Among 11 aluminium vacancies in crystals that contain phosphorus, we seek one with a defect formation energy of 5.312 eV (within 0.100 eV). Candidates are calculated singly, with PET-OMat-S in UPET 0.3.1, until one meets this. Earlier calculations give the maximum shift of a host atom for every candidate, as set out in the following table.

```
candidate    crystal structure                                                                                      defect  max. shift of a host atom (Å)
Al2Ga4PN5                 P3m1                                                  Al vacancy (next to 1 N), cell of 35 atoms                          0.681
Al3GaSbAs2P               Amm2                                   Al vacancy (next to 2 As, 1 P and 1 Sb), cell of 31 atoms                          0.859
AlP                   wurtzite                                                                Al vacancy, cell of 35 atoms                          0.083
AlB3As2P2                  R3m                                                                Al vacancy, cell of 31 atoms                          0.345
Al3As2P                   P3m1                                         Al vacancy (next to 3 As and 1 P), cell of 23 atoms                          0.143
Al6InAs2P5                Imm2                                                  Al vacancy (site 2 of 6), cell of 27 atoms                          0.115
Al6SbAs3P2                  Cm                                                  Al vacancy (site 1 of 4), cell of 35 atoms                          0.817
Al2In3As3P2                R3m                                                  Al vacancy (site 2 of 2), cell of 29 atoms                          0.313
Al6Sb2As3P                  Cm                                                  Al vacancy (site 2 of 6), cell of 35 atoms                          0.732
Al3GaAsP3                   Cm  Al vacancy (next to 2 As and 2 P), −1% biaxial strain in the (001) plane, cell of 31 atoms                          0.510
Al3GaAs2P2                Pmm2                                                  Al vacancy (site 2 of 3), cell of 31 atoms                          0.756
```

The choice is guided by earlier results for aluminium vacancies in crystals that contain phosphorus, in which those with a larger maximum shift of a host atom mostly have a lower defect formation energy.

The search begins with the Al vacancy in Al3GaAs2P2, for which the calculation gives 3.559 eV. The result is below the target. We therefore move to a smaller maximum shift of a host atom and take the Al vacancy in Al2In3As3P2 (0.313 Å), which gives 3.918 eV. As the result lies below the target, the next choice is the Al vacancy in AlP, with a smaller maximum shift of a host atom of 0.083 Å. It gives 5.247 eV. That matches the target, 5.312 eV, and the search ends here.